The aim is to find the thickness of a film with (10-10) faces that brings the minimum direct gap of GaSb (wurtzite) to 0.659 eV, to within 0.030 eV. Calculations use PBE in VASP. Runs can only be done at 3.8, 7.6, 11.4 and 15.2 Å.

A first run at 11.4 Å returns 0.603 eV. This lies below the target. A second run at 15.2 Å sets the direction and gives 0.389 eV.

Wrong direction. We switch to 7.6 Å on the other side and get 0.679 eV. Since this falls within the tolerance, no further run is needed.